Sought: a crystal, out of 14 crystals that contain aluminium, whose mean nearest-neighbour distance is within 0.040 Å of 1.966 Å. Method: PET-OMat-S. Program: UPET. One candidate per run.

Candidates and their known mean atomic mass:

| candidate | structure | mean atomic mass (u) |
|---|---|---|
| KAlSiO4 | P31c | 23 |
| Al5In3Sb4P2N2 | Cm | 66 |
| AlGaIn3Sb5 | Cm | 105 |
| Nb3AlCo8 | R3m | 65 |
| Al5Co2Ir3 | C2/m | 83 |
| Ta4AlCo8Ag3 | I4/mmm | 97 |
| YAl3 | Cu3Au type | 42 |
| AlNi2Cu2IrMo2 | Pmmm | 82 |
| Al3Ga5N8 | Cm | 34 |
| AlGa3 | P-6m2 | 59 |
| ScAlIn2N4 | P2/c | 45 |
| Sc6AlIn3N10 | Amm2 | 39 |
| Al4Ni5Cu | P4/mmm | 46 |
| Al3In2As3N8 | Pm | 40 |

For crystals that contain aluminium, earlier results indicate that the mean nearest-neighbour distance is mostly larger when the mean atomic mass is higher. This is used to select candidates. Run 1: Al5Co2Ir3, mean nearest-neighbour distance 2.523 Å. The result is too high. ScAlIn2N4, with a lower mean atomic mass of 45 u, follows and gives 2.170 Å. Linear estimate from the last two points: target at a mean atomic mass of about 23 u. Closest remaining candidate: KAlSiO4, at 23 u. Result: 1.846 Å. A straight line through the last two results puts the target at a mean atomic mass of about 31 u. Of the remaining candidates, Al3Ga5N8 comes nearest (34 u). It gives 1.927 Å. This crystal satisfies the tolerance for the target value 1.966 Å, which ends the search after four runs.